Target volume per atom for MgZnO2 (Pmmn): search over strain along [001] under uniaxial stress

At which strain along [001] under uniaxial stress does the volume per atom of MgZnO2 (Pmmn) reach 10.011 Å³, within 0.009 Å³? Calculations with PBE in VASP answer this. Calculations can be run at 0, +1.2, +2.4 and +3.6 % and at no other settings.

Run 1 at 0 %: 9.899 Å³.

With the value too low, the search moves toward +2.4 % because stretching a crystal usually gives it more volume. That run gives 10.017 Å³. This is within the tolerance, so the search ends.